# A worked example: share of S replaced by Se and the volume per atom of GeSnS4 (I-4)

Our question: at what share of S replaced by Se does the volume per atom of GeSnS4 (I-4) reach 28.44 Å³, within 0.20 Å³? We answer it with PBEsol calculations in VASP 6.6.1. We can only run the calculation at a fixed set of settings. These are 0, 25, 50, 75 and 100 %.

We start at 0 %. The result is 25.43 Å³. The first run sat at the edge of the available settings. Its result was too low, so every remaining candidate lies on one side. We try 25 % and get 26.31 Å³. A linear estimate from the last two runs puts the target near 86 %. We take the closest setting we have, 75 %. The result is 27.88 Å³. Fit a straight line to the last two points. The target falls at roughly 93 %. So we run at 100 %, the nearest setting. We get 28.57 Å³. That is within the tolerance, so the search ends.